**Searching crystals of space group P4/nmm that contain bismuth for a target lattice parameter a**

Among 14 crystals of space group P4/nmm that contain bismuth, one with a lattice parameter a of 4.72 Å is sought, within 0.04 Å. The candidates are calculated one by one with MACE-MPA-0 in MACE 0.3.16.

For every candidate, the mean atomic mass is already available. The list follows.

<table>
<tr><th>candidate</th><th>mean atomic mass (u)</th></tr>
<tr><td>LaBiTe2O</td><td>124</td></tr>
<tr><td>La4BiSbO4</td><td>95</td></tr>
<tr><td>ZrInCuBi</td><td>120</td></tr>
<tr><td>Lu2BiN</td><td>143</td></tr>
<tr><td>LaPdBiSb</td><td>144</td></tr>
<tr><td>BaNaZrBiO6</td><td>56</td></tr>
<tr><td>Bi2Se2O</td><td>118</td></tr>
<tr><td>CuBiSeO</td><td>92</td></tr>
<tr><td>Bi4TeSO4</td><td>106</td></tr>
<tr><td>Bi</td><td>209</td></tr>
<tr><td>LaAgBiSb</td><td>144</td></tr>
<tr><td>Lu2BiP</td><td>147</td></tr>
<tr><td>MnCdBi2</td><td>146</td></tr>
<tr><td>Lu2BiAs</td><td>158</td></tr>
</table>

The choice of candidate relies on earlier results for crystals of space group P4/nmm that contain bismuth. In those results, the lattice parameter a is mostly larger where the mean atomic mass is higher.

1. Candidate one is LaPdBiSb. Its calculated lattice parameter a is 4.61 Å.
2. The last result is too low. A higher mean atomic mass should help, so Lu2BiP (147 u) is calculated. It gives 4.78 Å.
3. This is too high. So a crystal with a lower mean atomic mass is next: MnCdBi2, with 146 u. It gives 4.70 Å.

This crystal meets the target. No further candidates were checked.